The question is which of 16 crystals of space group I4/mmm that contain fluorine has a mean nearest-neighbour distance of 3.2988 Å, within 0.0200 Å. It is answered by calculating the mean nearest-neighbour distance of the candidates one by one, with PBE in VASP 6.6.1. Each candidate has a known mean atomic mass, and these values are listed in the following table.

```
candidate    mean atomic mass (u)
K2NiF4                      30.41
Cs2NaAgF6                   51.07
K2MnF4                      29.88
Li2AgF3                     29.79
Cs2CdF4                     64.89
Li2CuF3                     22.40
Cd3Cl4F2                    57.45
Na4LiF5                     19.39
Na3ScCl4F2                  29.37
Na3ScI4F2                   65.95
CsRb3Br2F2                  73.39
Sr2Fe2S2OF2                 45.01
Cs2AuF4                     76.97
Na3ScBr4F2                  47.15
Cd2SnF6                     50.84
K2MgCrF6                    26.85
```

For crystals of space group I4/mmm that contain fluorine, the mean atomic mass and the mean nearest-neighbour distance have mostly risen together in earlier results: a higher mean atomic mass went with a larger mean nearest-neighbour distance. The next candidate is chosen on this basis.

1. A value of 2.1589 Å is obtained for K2MgCrF6, the first candidate.
2. The value is too low. The next candidate is therefore CsRb3Br2F2, whose mean atomic mass of 73.39 u is higher, and 3.2921 Å is found for it.

With this crystal the target is reached, so no further candidates need to be calculated.